Among 11 crystals that contain barium, a crystal is sought whose formation energy is -3.5897 eV/atom ± 0.1000 eV/atom. Candidates are calculated one by one with vdW-DF-C09 in SIESTA.

The mean nearest-neighbour distance of each candidate is known from earlier calculations and is listed below.

| candidate | mean nearest-neighbour distance (Å) |
|---|---|
| BaPd2As2 (P4/mmm) | 2.7434 |
| Ba2HfTiO6 (Fm-3m) | 2.1742 |
| BaZrAl4Si4 (P2/m) | 2.5847 |
| BaNbO3 (cubic perovskite) | 2.2105 |
| BaZrAl4Si2Ge2 (P2/m) | 2.5980 |
| BaNa2SiTe4 (I-42m) | 2.7889 |
| BaZrAl4Si3Ge (Pm) | 2.5839 |
| BaTiO3 (R3m) | 2.0746 |
| BaZrAl4Ge4 (P2/m) | 2.6216 |
| Ba2TiPbO6 (Fm-3m) | 2.1765 |
| Ba2Tl2CuO6 (I4/mmm) | 2.1532 |

For crystals that contain barium, earlier results indicate that the formation energy is mostly higher where the mean nearest-neighbour distance is larger. The search uses this as a guide.

The first candidate is BaZrAl4Si2Ge2, with a formation energy of -0.2603 eV/atom.

Too high. Next: BaTiO3, with a smaller mean nearest-neighbour distance (2.0746 Å). Result: -3.6324 eV/atom.

The tolerance is met, and this crystal is the one looked for. The search took two runs.